## Screening crystals that contain sulfur for a target bulk modulus

Using UPET with PET-OMat-S, candidates from 12 crystals that contain sulfur are calculated one by one until one has a bulk modulus of 45.1 GPa within 2.0 GPa.

Each candidate's mean nearest-neighbour distance, known from earlier calculations, is shown in the table.

```
candidate	structure	mean nearest-neighbour distance (Å)
Al2CS	P3m1	2.05
ZnReS4	P2/m	2.32
Sr2MgS3	P-3m1	2.86
Ga2CS	P3m1	2.09
SrAg2S2	P-3m1	2.73
Mg2Hg2Te3S	Pmm2	2.68
Co3Sn2SeS	R3m	2.33
In2CS	P3m1	2.30
Ti2FeSeS3	Cm	2.36
Na6SiS	P-6m2	2.94
Hg6TeS5	P3m1	2.61
Mg3PbSe2S2	Cmmm	2.71
```

Earlier results for crystals that contain sulfur show that those with a larger mean nearest-neighbour distance mostly have a lower bulk modulus. This guides the choice. The first candidate is In2CS, and its bulk modulus comes out as 62.3 GPa. Since the result exceeds the target, Hg6TeS5 follows, with a larger mean nearest-neighbour distance of 2.61 Å, and yields 44.9 GPa. This crystal is the one sought, matching 45.1 GPa. The search ends after two runs.